You wanted to know what strain along [100] under uniaxial stress brings the minimum direct gap of Si2GeSnO8 (Immm) to 2.299 eV, give or take 0.010 eV. I ran PBEsol calculations in VASP to find out. I should mention that I'm limited to -2, -1, 0, +1 and +2 %, and runs at any other setting aren't possible.

A first calculation at 0 % came out at 2.450 eV.

That is above the target. To see which way the value moves, a second run was needed, and at +1 % it gave 2.377 eV.

Fitting a straight line to the last two runs points to about +2.1 %. The run at +2 %, as close to that as the settings allow, gave 2.304 eV.

That falls within the tolerance, so no further runs were needed.

For reference, here are all the runs described above, in the order I did them.

| strain (%) | minimum direct gap (eV) |
|---|---|
| 0 | 2.450 |
| 1 | 2.377 |
| 2 | 2.304 |